Matching a wanted mean nearest-neighbour distance for AlCoRuSn (P4mm) by adjusting the biaxial strain in the (001) plane

Find the biaxial strain in the (001) plane for which the mean nearest-neighbour distance of AlCoRuSn (P4mm) is 2.653 Å, to within 0.003 Å. The mean nearest-neighbour distance comes from PBE calculations in GPAW 26.7.0. The available settings are -2, -1, 0, +1 and +2 %. There are no runs at any other setting.

The first run is at -2 % and gives 2.602 Å. Current value: too low. The physics says that stretching a crystal usually moves its atoms apart, so the next setting is 0 %, and it yields 2.626 Å. A straight line through the last two runs reaches the target at about +2.3 %. The nearest available setting is +2 %, which gives 2.653 Å. That meets the target of 2.653 Å within the tolerance, which ends the search.